This memo reports a search among 13 crystals that contain aluminium for one with an elastic constant C13 of 33.1 GPa, to within 6.0 GPa. Candidates are calculated one after another with PET-MAD-S 1.6 using UPET 0.3.1.

Below are the candidates with their volume per atom, obtained in earlier calculations.

| candidate | structure | volume per atom (Å³) |
|---|---|---|
| AlWC2 | P3m1 | 12.5 |
| BaAlSn | P-6m2 | 32.5 |
| AlB2PN2 | I-4m2 | 9.4 |
| AlGaCu2Te4 | I-4 | 27.4 |
| Ti4Al5Ag | P4/mmm | 16.1 |
| ScAl2InN4 | R3m | 10.1 |
| Ti3NbAl2N2 | P3m1 | 13.4 |
| AlCuRu2 | Heusler | 13.0 |
| MgAl7 | R-3m | 16.6 |
| Al4CuW | I4/mmm | 17.6 |
| Li2AlCuAs2 | R3m | 17.6 |
| ScAlIn2N4 | I-42m | 13.9 |
| AlGa2As2N | P3m1 | 18.4 |

As earlier results for crystals that contain aluminium show, a larger volume per atom usually means a lower elastic constant C13. Candidates are chosen with this in mind.

A first calculation for Ti3NbAl2N2 returns 97.7 GPa. The value is above target. A larger volume per atom should help, so AlGa2As2N (volume per atom 18.4 Å³) was run next and gives 49.5 GPa. That is too high, so a crystal with a larger volume per atom is next: AlGaCu2Te4, with a volume per atom of 27.4 Å³. It gives 42.3 GPa. Too high. Moving to a larger volume per atom, the next candidate is BaAlSn (32.5 Å³), which gives 23.1 GPa. After four runs, the search ends without a candidate. The guiding rule and the data collected place the required volume per atom between 27.4 Å³ and 32.5 Å³, and no remaining untried candidate lies there. Closest result: AlGaCu2Te4, with 42.3 GPa.